# Selecting among crystals of space group Cm that contain nitrogen by longitudinal speed of sound

A longitudinal speed of sound of 5.0 km/s, to within 0.1 km/s, is sought among 13 crystals of space group Cm that contain nitrogen. Each candidate in turn is calculated with SevenNet-0 in SevenNet. Each candidate is listed below together with its mean atomic mass, which is already known.

```
candidate    mean atomic mass (u)
Y3Sc2GaN6                   42.53
Hf2Ti3NbN6                  56.46
YSc4Al2N7                   30.05
Hf8C3N3                    107.57
YAlInN3                     45.45
TiSiN2O                     23.99
ZrSiN2O                     32.66
HfSiN2O                     50.12
AsP2N5                      25.86
Y3Al3In2N8                  43.09
YAl2Ga2InN6                 40.10
Al3Ga4InN8                  36.67
Hf3Nb3CrN7                  68.87
```

For crystals of space group Cm that contain nitrogen, previous results indicate that the mean atomic mass and the longitudinal speed of sound tend to move in opposite directions, a higher mean atomic mass mostly accompanying a lower longitudinal speed of sound. The next candidate is chosen with this in mind.

The search starts with Y3Sc2GaN6, which gives 7.1 km/s. The value is too high. A crystal with a higher mean atomic mass is taken next, Hf3Nb3CrN7 (68.87 u), and gives 6.1 km/s. On a straight line through the two latest results, the target corresponds to a mean atomic mass of about 97.84 u. Among the remaining candidates Hf8C3N3 is nearest, with 107.57 u. Its value is 5.0 km/s. This is the crystal sought, as its value is close enough to 5.0 km/s.